I want the biaxial strain in the (001) plane that brings the density of BAs (zinc blende) to 5.28 g/cm³, within 0.02 g/cm³, and I find it through PBE+D3 calculations in VASP 6.6.1. The available settings are -2.4, -1.2, 0, +1.2 and +2.4 %. I cannot run the calculation at any other value.

The first run, at −2.4 %, gives 5.38 g/cm³.

So far the result has been too high. Stretching a crystal usually lowers its density, which is why I chose 0 % for the next run. The result was 5.18 g/cm³.

From the last two runs, a linear estimate gives roughly −1.2 %. I use −1.2 %, as close as the settings allow, and get 5.28 g/cm³.

This result is close enough to the target of 5.28 g/cm³, and I end the search after three runs.